Which of 12 crystals that contain strontium has a formation energy of -1.029 eV/atom, within 0.100 eV/atom? Candidates were calculated one at a time using WC in GPAW 26.7.0.

The table below records the volume per atom of each candidate, as obtained in earlier calculations.

| candidate | structure | volume per atom (Å³) |
|---|---|---|
| SrMgSi | P4/nmm | 25.27 |
| BaSrZr2O6 | Fm-3m | 14.32 |
| SrCa2PN | P4/mmm | 22.07 |
| SrCu2Ge2 | I4/mmm | 18.16 |
| BaSrF4 | P4/mmm | 17.71 |
| BaSrZnWO6 | F-43m | 12.87 |
| BaSrTe2O6 | Pm | 17.18 |
| BaSrHf2O6 | Fm-3m | 14.21 |
| SrMgF4 | P4/mmm | 12.97 |
| SrAg2Te2 | P-3m1 | 28.01 |
| SrCu4PbO4 | I-4m2 | 14.50 |
| SrCdF4 | P4/mmm | 14.40 |

For crystals that contain strontium, earlier results indicated that the formation energy was mostly higher where the volume per atom was larger. The search made use of this. Run one was done for SrMgSi and gave -0.435 eV/atom. The value was above the target. SrCa2PN followed, with a smaller volume per atom of 22.07 Å³, and yielded -1.003 eV/atom. The requirement was met, and no further crystals were examined.